This section follows a search for the biaxial strain in the (0001) plane that brings the strain normal to the plane of GaAlN2 (P3m1) to 1.053 %, with a tolerance of 0.100 %, based on PBE runs in VASP 6.6.1. Runs are available at -3, -1.5, +1.5 and +3 % and at no other settings, which means the setting in question can only be one of these.

The first run, at +1.5 %, gives -0.737 %. It is known that a crystal that is stretched in a plane usually gets thinner across it. With the current value too low, this pointed the search toward -1.5 %, and the run there gave 0.723 %.

The result moved toward the target without reaching it, so the search goes on to -3 %, where the value is 1.440 %. No available setting met the tolerance. The target 1.053 % lies between the results for -3 % and -1.5 %, which are neighbours among the settings, but neither came close enough. The nearer of the two is -1.5 %, at 0.723 %, and a straight line between the two results reaches the target at about -2.2 %.